Candidates from crystals that contain carbon with a target formation energy

Candidates: 9 crystals that contain carbon. Target: a formation energy of -0.1368 eV/atom, within 0.0300 eV/atom. Method r2SCAN, code unnamed, one candidate per run.

Previously calculated volume per atom for each candidate:

| candidate | volume per atom (Å³) |
|---|---|
| ZrNb2C (P6_3/mmc) | 16.4 |
| Ti6AlSnC2 (Fm-3m) | 14.8 |
| TiVSiC (R3m) | 12.2 |
| Hf3Al4C6 (R-3m) | 11.9 |
| HfTiWC3 (P3m1) | 10.9 |
| Ba3C (P6_3/mcm) | 48.7 |
| V3MoC2 (P-3m1) | 11.2 |
| Si7PbC8 (Pm) | 11.2 |
| Ti4CN3 (P4/mmm) | 9.6 |

Earlier results for crystals that contain carbon show that those with a larger volume per atom mostly have a higher formation energy. This guides the choice.

For Hf3Al4C6, the first candidate, the formation energy comes out as -0.6687 eV/atom.

The result falls short of the target. Next is a crystal with a larger volume per atom, ZrNb2C (16.4 Å³), which gives -0.3665 eV/atom.

Since the value is below the target, a candidate with a larger volume per atom follows: Ba3C, at 48.7 Å³. Result: 0.2449 eV/atom.

The search ended without a match. The wanted crystal should have a volume per atom between 16.4 Å³ and 48.7 Å³. None of the untried candidates lies in this interval. Closest: ZrNb2C, with -0.3665 eV/atom.